PBE0@PBE calculations in GPAW 26.7.0 are used to find the biaxial strain in the (001) plane at which SnSiO4 (Cmmm) has a band gap of 4.853 eV, to within 0.010 eV. The crystal structures had been relaxed with PBEsol before these calculations. Only the settings -0.5, 0, +0.5 and +1 % are open for runs.

Run 1 at 0 % yields 4.760 eV. Too low. One run does not show which way to go, so a second run is made at −0.5 %: 4.850 eV. That is near enough to 4.853 eV, so the search ends after two runs.